The question here is at which biaxial strain in the (001) plane the density of SrHg2Si2 (Imm2) reaches 7.844 g/cm³, within 0.020 g/cm³. I answered it with SevenNet-l3i5 calculations in SevenNet. I could run the calculations only at the following settings: -2.4, -1.2, 0, +1.2 and +2.4 %.

The starting point was -2.4 %, where the value came out as 7.931 g/cm³.

It is known that stretching a crystal usually lowers its density. Because the current value was too high, this pointed to -1.2 % as the next setting, and the run there gave 7.845 g/cm³.

The result meets the target of 7.844 g/cm³ within the tolerance, which ended the search after two runs.